The aim was to find the biaxial strain in the (001) plane at which the Debye temperature of Mg3ZnO4 (P4/mmm) reached 774.49 K, within 2.00 K. Calculations with PBEsol in Quantum ESPRESSO were used to answer this. The workflow allowed runs at -2.4, -1.6, -0.8 and 0 % and at no other settings.

A first calculation was made at -1.6 %. The result was 793.41 K. The value was above the target. Since one run gave no direction, a second run followed at 0 %, giving 773.10 K. With the result within the tolerance around the target of 774.49 K, the search was complete after two runs. By interpolation, 774.49 K exactly would lie at about -0.110 %.